We want the biaxial strain in the (010) plane at which the minimum direct gap of NaIO2F2 (Cmcm) reaches 4.365 eV, within 0.004 eV. PBEsol calculations in VASP answer this. The runs exist for -1.2, 0, +1.2 and +2.4 %, and for no other settings.

We begin with 0 %. This gives 4.330 eV.

The value is too low. One run does not show which way to go, so we try -1.2 %. It gives 4.301 eV.

Fit a straight line to the last two points. It predicts the target at about +1.4 %. At +1.2 %, the nearest setting, we obtain 4.366 eV.

This is close enough. We end the search here.